## Cu2ZnSnS4 (I-4): isotropic strain needed for a chosen energy above the undeformed crystal

For Cu2ZnSnS4 (I-4), the isotropic strain is varied until the energy above the undeformed crystal is 8.8 meV/atom within 1.0 meV/atom. Each run is a PBE calculation in the unnamed plane-wave code. Runs are possible only at +0.75, +1.5, +2.25 and +3 %.

Run one is at +0.75 % and gives 2.1 meV/atom. Next run: +1.5 %, chosen because the value is too low and the energy rises as the crystal is deformed further. It gives 8.3 meV/atom. This is within the tolerance, so the search ends.